Among 12 crystals of space group P-42m, one with a band gap of 2.9 eV within 0.1 eV is sought. Candidates are calculated one after the other with PBE using Quantum ESPRESSO 7.5. Earlier calculations provide the volume per atom for every candidate. These values are collected below.

```
candidate,volume per atom (Å³)
Zn2CdHgSe4,26.70
YAlGa2N4,13.01
YAl2InN4,13.64
KNaCu2Mo2N4,15.94
MgZn5Sb4,26.29
AlGa6InN8,12.09
Ga2InSbN4,14.53
Zn2CdHgTe4,32.92
Hf2TiGeO8,10.51
AlGa2AsN4,12.49
Zr3HfO8,11.49
ScGa2InN4,13.45
```

Earlier results for crystals of space group P-42m show that those with a larger volume per atom mostly have a smaller band gap. This tendency guides the choice of candidates here.

The search begins with YAlGa2N4, for which the calculation gives 1.4 eV. This value is too low, so a crystal with a smaller volume per atom is considered next: Hf2TiGeO8, whose volume per atom is 10.51 Å³. It gives 2.9 eV. The result matches the target of 2.9 eV within the tolerance, so this crystal is identified as the one sought.